### In-plane stress of W3MoO12 (P4) as a function of biaxial strain in the (001) plane

This section describes a search for the biaxial strain in the (001) plane that brings the in-plane stress of W3MoO12 (P4) to -1.8 GPa, within a tolerance of 0.3 GPa. All runs used MACE-MPA-0 in MACE 0.3.16. Runs could be performed only at -1.5, -0.75, +0.75 and +1.5 %.

Starting at -0.75 %, we obtain -1.2 GPa. Our value is too high. We know that more stretching needs more tensile stress, so the next setting to try is -1.5 %, and it yields -2.6 GPa. Settings -1.5 % and -0.75 % are adjacent, and their results enclose the target of -1.8 GPa. Neither is close enough, however. The best available choice is -0.75 %, which gives -1.2 GPa. Drawing a straight line between the two results, one would expect the target near -1.07 %.